There are 13 crystals of four elements to choose from. We look for one with a maximum zone-centre phonon frequency without LO shift of 571 cm⁻¹, within 20 cm⁻¹, calculating one candidate at a time with PBE in VASP 6.6.1.

The following table gives the bulk modulus of the candidates. The values come from earlier calculations.

```
candidate           bulk modulus (GPa)
Zn2HgTe2Se (I-4m2)                43.6
Zn5TeSe2S2 (I-4m2)                58.6
AlGaBiN (Pmm2)                    66.1
In3SbAsN (P3m1)                   49.7
GaInAsN (Pmm2)                    81.2
BaCeO2F2 (R3m)                    89.3
Li2NbBiO6 (R-3)                  118.6
Ba2LaSbO6 (R-3)                  118.9
ScCuSeO (Pmm2)                    83.4
MnZnSO (P3m1)                     84.0
ZnCd2HgTe4 (P3m1)                 36.3
Cd3TeSeS (Cm)                     43.8
AlB3Sb2P2 (Amm2)                  91.8
```

Earlier work on crystals of four elements shows a common tendency. Those with the higher bulk modulus mostly also have the higher maximum zone-centre phonon frequency without LO shift. The next candidate is chosen with this in mind. The first candidate is Ba2LaSbO6. Its maximum zone-centre phonon frequency without LO shift comes out as 680 cm⁻¹. The value lies above the target. A lower bulk modulus is called for, and BaCeO2F2, at 89.3 GPa, gives 563 cm⁻¹. The result falls within the tolerance around the target. This crystal is therefore the one looked for, found after two runs.